This part of the data set asks at which pressure the volume per atom of SiC (wurtzite) reaches 10.13 Å³, within 0.01 Å³. The answer comes from calculations with PBEsol in GPAW. Calculations exist at 0, 1.5, 3 and 6 GPa. Settings in between were not run.

The first run, at 3 GPa, gives 10.26 Å³.

The current value is too high, and pressure lowers the volume per atom. The search therefore moves to 6 GPa, which gives 10.13 Å³.

Since this falls within the tolerance, the search is complete.